# Finding the right biaxial strain in the plane normal to [001] for a chosen volume per atom in Re (hcp)

Our target is a volume per atom of 14.90 Å³ for Re (hcp), within 0.02 Å³, and the setting to vary is the biaxial strain in the plane normal to [001]. Each run is a PBE calculation in the unnamed code. The calculations can only be run at a fixed set of settings, however: -3, -2, -1, -0.5, 0, +0.5, +1, +1.5 and +3 %.

Starting at 0 %, we obtain 14.96 Å³. Because stretching a crystal usually gives it more volume, a value that is too high points towards −1 %. Running that setting yields 14.76 Å³.

The linear estimate from the two latest runs is about −0.30 %. Running at −0.5 %, the nearest possible setting, gives 14.86 Å³. The target of 14.90 Å³ falls in the gap between two neighbouring settings, −0.5 % and 0 %, and neither result is within the tolerance. The search therefore stops with −0.5 % as the closest, at 14.86 Å³. Drawing a straight line between the two results suggests the target would be met at about −0.30 %.